We sought the pressure at which the minimum direct gap of AlB7N8 (P-6m2) reaches 2.478 eV, within 0.020 eV, using LDA calculations in GPAW. The geometries were taken from earlier relaxations performed with r2SCAN+D3(BJ). Runs can be carried out only at 0, 1, 2 and 3 GPa, with no intermediate settings.

Starting at 0 GPa, we obtain 2.612 eV.

With the first run placed at one end of the range of settings and its result too high, all remaining candidates lie on a single side. Among them, 1 GPa comes next, and it gives 2.477 eV. Since this is within the tolerance, the search is complete after two runs.